The density was to come to 4.85 g/cm³, within 0.20 g/cm³, for one of 14 crystals that contain tin. The candidates were calculated singly with HSE06 in the unnamed plane-wave code. Each candidate's mean atomic mass, known beforehand, is given in the table below.

\begin{tabular}{lr}
\hline
candidate & mean atomic mass (u) \\
\hline
Cu2ZnSnS4 (I-42m) & 55 \\
AlCu2Sn3 (Fmm2) & 85 \\
GeSnC2 (P-4m2) & 54 \\
MgSn2Bi2 (R-3m) & 136 \\
Cu5Au5Sn2 (P2\_1) & 128 \\
ZrSn2 (Cmcm) & 110 \\
Ba3Ti2SnO9 (P-3m1) & 51 \\
Ni2CuSn (Pmmm) & 75 \\
Fe2NiSn (F-43m) & 72 \\
ZnSnO3 (R3c) & 46 \\
Zr3SnO8 (Cm) & 43 \\
Mg2GeSnS6 (R3) & 43 \\
ScHfSn (P4/nmm) & 114 \\
MgSn2Pb2Se5 (Imm2) & 107 \\
\hline
\end{tabular}

The candidates were ordered using earlier results for crystals that contain tin: in those, a higher mean atomic mass mostly meant a higher density.

The first candidate was Ni2CuSn, with a density of 9.52 g/cm³. This was too high, so a crystal with a lower mean atomic mass came next: Zr3SnO8, whose mean atomic mass was 43 u. It gave 4.95 g/cm³. This one fell within the tolerance and was taken as the result of the search for 4.85 g/cm³.